## Choosing the pressure for Sr2ScVO6 (P4/mmm) to reach a set volume per atom

For Sr2ScVO6 (P4/mmm), the aim is a volume per atom of 12.587 Å³ within 0.020 Å³. The pressure is varied, and each setting is calculated with PBE in VASP. The available settings for this search are 0, 2, 4 and 6 GPa, so the answer has to be taken from these alone.

At 0 GPa, the starting point, the result is 12.753 Å³. With the value too high, the choice of the next setting follows from the fact that pressure lowers the volume per atom. Accordingly, 2 GPa is tried next, and it yields 12.581 Å³. This is within the tolerance of the target, so the search ends here. If the runs are interpolated, 12.587 Å³ itself corresponds to roughly 1.93 GPa.